The task is to find, among 10 crystals that contain antimony, a crystal with a maximum atomic spin moment of 2.7 μB, to within 0.2 μB. Each candidate is calculated separately with PBE+U in VASP 6.6.1.

Before we begin, it helps to see what is known. Earlier calculations give the following volumes per atom for the candidates.

```json
[
  {"candidate": "Ba3CoSb2O9 (P6_3/mmc)", "volume per atom (Å³)": 14.82},
  {"candidate": "NbMn2SbO7 (Ima2)", "volume per atom (Å³)": 13.14},
  {"candidate": "K2GdCdSb2 (Pmc2_1)", "volume per atom (Å³)": 32.24},
  {"candidate": "Eu5Au2Sb (I4/mcm)", "volume per atom (Å³)": 32.72},
  {"candidate": "Ni6SbAsO12 (F-43m)", "volume per atom (Å³)": 10.80},
  {"candidate": "Li6Mn5SbO12 (C2/m)", "volume per atom (Å³)": 10.87},
  {"candidate": "CrAgSbO4 (Imma)", "volume per atom (Å³)": 13.90},
  {"candidate": "MnCo4SbO8 (C2/m)", "volume per atom (Å³)": 11.48},
  {"candidate": "EuInBiSb (P6/mmm)", "volume per atom (Å³)": 32.64},
  {"candidate": "Gd4GeSb7 (P1)", "volume per atom (Å³)": 27.70}
]
```

Among crystals that contain antimony, a larger volume per atom has mostly gone with a larger maximum atomic spin moment in earlier results. This helps us decide which candidate to try. We start the search with K2GdCdSb2 and obtain 7.0 μB. That is too high, so next we pick a crystal with a smaller volume per atom: Ni6SbAsO12, at 10.80 Å³. It gives 1.7 μB. The last two results define a straight line. It reaches the target at a volume per atom of roughly 14.85 Å³, so we take Ba3CoSb2O9, with 14.82 Å³. The result is 2.7 μB. We are now within the tolerance, so this is the crystal the search was meant to find.